## Searching crystals that contain cadmium for a target band gap

Which of 13 crystals that contain cadmium has a band gap of 2.614 eV, within 0.060 eV? The band gap is calculated with WC in GPAW 26.7.0, one candidate at a time. Structural relaxation had been done earlier, with LDA. Each candidate's mean atomic mass is known beforehand and is shown in the following table.

| candidate | structure | mean atomic mass (u) |
|---|---|---|
| Cd3SiTe | Pmmm | 99 |
| CdHg3Pb2Se3S3 | P31m | 122 |
| ZnCd3Te4 | P-43m | 114 |
| ZnCd3Te2Se2 | Cmm2 | 102 |
| CdZnS2 | P-4m2 | 60 |
| CdHgSeS | P3m1 | 106 |
| ZnCd3Se4 | P-43m | 90 |
| ZnCd2Te2Se | Imm2 | 104 |
| Mg4ZnCdO6 | P2/m | 31 |
| CdS | zinc blende | 72 |
| ZnCd3Te3Se | R3m | 108 |
| Cd2Hg2Te2SeS | Pmm2 | 124 |
| ZnCd3S4 | P-43m | 66 |

Since earlier results for crystals that contain cadmium show that those with a higher mean atomic mass mostly have a smaller band gap, the mean atomic mass of each candidate offered a guide to where its band gap would lie.

For the first candidate, CdS, the calculated band gap is 1.022 eV. This is below the target, and CdZnS2 is chosen next for its lower mean atomic mass of 60 u. It yields 1.415 eV. The result is too low. Turning to a lower mean atomic mass, the next candidate is Mg4ZnCdO6 (31 u), which gives 2.638 eV. This crystal is the one that was looked for, and the search ends after three runs.